For SiSn7 (P3m1), the biaxial strain in the (0001) plane is sought at which the strain normal to the plane equals 0.503 %, within 0.070 %. Calculations with r2SCAN, carried out in GPAW, provide the answer. It should be understood that results can be obtained solely at -1.5, -0.75, +0.75 and +1.5 %.

At -1.5 %, the starting point, the result is 0.649 %.

The next run uses +0.75 % and gives -0.304 %. This setting was chosen because the value so far was too high, and a crystal that is stretched in a plane usually gets thinner across it.

The runs at -1.5 % and +0.75 % enclose the target. At -0.75 %, lying between these settings, the value is 0.316 %.

For the neighbouring settings -1.5 % and -0.75 %, the results lie on either side of the target of 0.503 %. Neither is close enough to it. A linear estimate puts the target at about -1.17 %, and the closest of the available settings is -1.5 %, which gives 0.649 %.